Target: a lattice parameter b of 8.596 Å for Li3AlGa2O6 (C2/m), within 0.090 Å. I vary the share of O replaced by S and calculate with PBEsol, using Quantum ESPRESSO 7.5. I can only run the calculation at 0, 16.7, 83.3 and 100 %.

I start at 83.3 %. It gives 10.266 Å. Too high. One run does not show which way to go, so I try 16.7 %. It gives 9.129 Å.

Right way, too small a step. I try 0 %, which gives 8.638 Å. That meets the target of 8.596 Å, and I end the search.

The table lists every run so far, in the order of execution.

| share replaced (%) | b (Å) |
|---|---|
| 83.3 | 10.266 |
| 16.7 | 9.129 |
| 0 | 8.638 |